# Biaxial strain in the (11-20) plane and the density of GeSn (P-6m2)

The aim is to find the biaxial strain in the (11-20) plane at which GeSn (P-6m2) has a density of 5.34 g/cm³ within 0.01 g/cm³, using PBEsol calculations in VASP. Runs are available only at 0, +1, +2 and +3 %.

We begin at 0 % and obtain 5.57 g/cm³. The last result is too high. Given that stretching a crystal usually lowers its density, the search continues with +2 %. The result there is 5.41 g/cm³. The last two results, joined by a straight line, point to about +2.9 %. We run the nearest available setting, +3 %, and obtain 5.34 g/cm³. This is within the tolerance, and the search ends.